The question here is which pressure gives Pt2Si (I4/mmm) a product of resistivity and mean free path of 10.821 ×10⁻¹⁶ Ω m², within 0.010 ×10⁻¹⁶ Ω m². It is answered by a series of PBEsol calculations in GPAW 26.7.0. Calculations are available only at the settings 0, 2, 4, 6 and 8 GPa.

A first calculation at 0 GPa gives a value of 10.926 ×10⁻¹⁶ Ω m². First run: extreme setting, value too high. Only the settings on one side remain, so 2 GPa comes next. Result: 10.877 ×10⁻¹⁶ Ω m². From the last two runs, a linear estimate puts the target at roughly 4.3 GPa. At 4 GPa, the nearest setting available, the result is 10.826 ×10⁻¹⁶ Ω m². Since this value is within the tolerance of the target value, no further runs are needed.